Among 12 crystals that contain gallium, we seek one whose minimum direct gap is 0.487 eV, to within 0.080 eV. Each candidate is calculated in turn with r2SCAN+D3(BJ), using GPAW. All structures entered the calculations in the form obtained from an earlier relaxation with PBEsol. We have at our disposal the mean atomic mass of each candidate, listed in the table below.

```
candidate    structure  mean atomic mass (u)
Ga3SbP2          I-4m2                 65.48
Ga3InO6             Cm                 42.00
Ga2O3             Cmcm                 37.49
GaAl3N4          Pm-3m                 25.84
BaSrGa4Te8          C2                108.90
AlGa3Sb2As2       Pmm2                 78.69
GaInAs2            R3m                 83.60
Ga3As2P          I-4m2                 65.00
AlGaInN3          P3m1                 42.26
GaAlN2           P-4m2                 31.18
Ga3InN4             Cm                 47.50
Al3GaAs2N2       P-4m2                 41.07
```

Earlier results for crystals that contain gallium show that those with a higher mean atomic mass mostly have a smaller minimum direct gap. This guides the choice of the next candidate.

We begin with Ga2O3, for which the calculation gives 2.106 eV. The value lies above the target, which points to a crystal with a higher mean atomic mass. For AlGa3Sb2As2, with 78.69 u, the result is 0.535 eV. This crystal is therefore the one sought, and the search ends here.